Target: an elastic constant C13 of 52.69 GPa, within 4.00 GPa. Candidates: 12 crystals that contain copper. Method: PET-OMAD-S in UPET, one calculation per candidate.

For every candidate, earlier calculations provide the volume per atom, listed below.

```
candidate	structure	volume per atom (Å³)
Zn2CuAg	P4/mmm	13.7
Cu2AgAu	P4/mmm	14.1
Cu2ZnSnSe4	I-42m	22.6
Ba2CuClO2	R-3m	24.5
InCu6AuS4	R-3	15.5
Cu2AgPt	P4/mmm	13.5
ZnNiCu2	P4/mmm	11.4
KCuTe	P6_3/mmc	28.0
AlCuS2	I-42d	18.0
AlCu2IN2	I-4m2	13.0
Al3Cu	I4/mmm	14.8
CuAgHgPbS4	I-4	23.1
```

For crystals that contain copper, earlier data suggest the volume per atom and the elastic constant C13 mostly move in opposite directions: a larger volume per atom usually means a lower elastic constant C13. This steers the search.

The search opens with Cu2AgAu, and the result is 133.66 GPa. The result is above the target. Moving to a larger volume per atom, we try Ba2CuClO2 (24.5 Å³), which gives 30.64 GPa. A straight line through the last two results puts the target at a volume per atom of about 22.3 Å³. Of the crystals left, Cu2ZnSnSe4 comes nearest, at 22.6 Å³, and gives 53.69 GPa. This crystal meets the target, so the search is done.